### Which of the crystals of space group Amm2 has the wanted mean nearest-neighbour distance

This search goes through 15 crystals of space group Amm2 to find one with a mean nearest-neighbour distance of 1.92 Å within 0.03 Å. Candidates are calculated one by one using SevenNet-0+D3(BJ) in SevenNet 0.13.0.

The following table gives the known mean atomic mass for each candidate.

```
candidate   mean atomic mass (u)
ScPb2BiO6                     76
Zn5CdO6                       45
Bi4BrCl3O4                    91
Hf2SnPbO6                     78
Ga4Sb3As                      90
Li2TaNbO6                     38
WMoSe4                        99
BaTiO3                        47
Zr3HfO8                       48
Ga4SiSnO10                    37
ZrGePb2O6                     67
KSn2BiO6                      58
Na2TaNbO6                     42
KLaHf2O6                      63
CaHf2SnO6                     61
```

The choice is guided by what earlier results show for crystals of space group Amm2: where the mean atomic mass is higher, the mean nearest-neighbour distance is mostly larger as well.

First we calculate Ga4Sb3As and get 2.56 Å. We are above the target. The next crystal, Ga4SiSnO10, has a lower mean atomic mass (37 u) and gives 1.88 Å. To bring the result up, we choose Na2TaNbO6, whose mean atomic mass of 42 u is higher. Its result is 1.96 Å. The last two results give a linear estimate of about 40 u for the mean atomic mass. Of the crystals still left, Li2TaNbO6 is closest at 38 u. Its result is 1.91 Å. That matches the target within the tolerance, and the search ends with this crystal.